The aim is to find, among 11 crystals of space group Immm, one with a mean nearest-neighbour distance of 2.70 Å, within 0.04 Å. Candidates are calculated one by one with PET-OMat-S in UPET.

For all candidates, the mean atomic mass is known beforehand:

\begin{tabular}{lr}
\hline
candidate & mean atomic mass (u) \\
\hline
Y2Ni2Ge & 73.57 \\
ScAl2N3 & 23.49 \\
InSb & 118.29 \\
ZrW2N3 & 83.49 \\
Ti2TaVO8 & 37.97 \\
Sc2Se3 & 65.37 \\
Al2Se3 & 58.18 \\
Ba3SrBi2 & 152.93 \\
NiCu2 & 61.93 \\
HfNbSi2 & 81.89 \\
Ga4Te3S3 & 75.79 \\
\hline
\end{tabular}

In earlier results for crystals of space group Immm, the mean nearest-neighbour distance is mostly larger when the mean atomic mass is higher. This is used to choose the next candidate.

The first candidate is NiCu2, with a calculated mean nearest-neighbour distance of 2.51 Å. Too low. The next choice is Ga4Te3S3, whose mean atomic mass is higher at 75.79 u. It yields 2.70 Å. This is the crystal that was looked for, after two runs.